We want to know at which biaxial strain in the (001) plane the density of La3InN (Pm-3m) comes to 6.75 g/cm³, allowing a deviation of 0.02 g/cm³. Calculations with SCAN in VASP give the answer. You may choose only among 0, +1.5, +3 and +4.5 %, since no other settings can be run.

At +1.5 %, the first run gives a value of 6.61 g/cm³. To correct a value that is too low, we use the fact that stretching a crystal usually lowers its density. This leads to 0 %, and the run gives 6.75 g/cm³. This is within the tolerance, so the search ends after two runs.